This section describes a search among 9 crystals of space group Fmm2 for an effective electron mass of 1.16 mₑ (tolerance 0.04 mₑ). Candidates were calculated sequentially with PBE in SIESTA 5.4.2.

The band gap of each candidate, as known from earlier calculations, is listed in the table below.

```
candidate     band gap (eV)
Zn4Cd4TeSeS6            0.9
ZrSi3O8                 5.2
Mg2Zn2Te3Se             1.5
Al2GaIn5P8              1.1
Si3SnO8                 3.1
Na3SbSe2S2              1.1
Mg2Hg2Te3Se             0.7
Mg2Pb2Te3Se             1.0
Si3CO8                  5.7
```

Earlier results for crystals of space group Fmm2 show that those with a larger band gap mostly have a larger effective electron mass, and this trend was used to guide the choice of candidates.

The first candidate is Mg2Pb2Te3Se, for which the effective electron mass comes out at 0.45 mₑ. As the result falls short of the target, we turned to ZrSi3O8, whose band gap is larger (5.2 eV). The calculated value is 1.17 mₑ. This crystal is therefore the one sought, and the search ends here.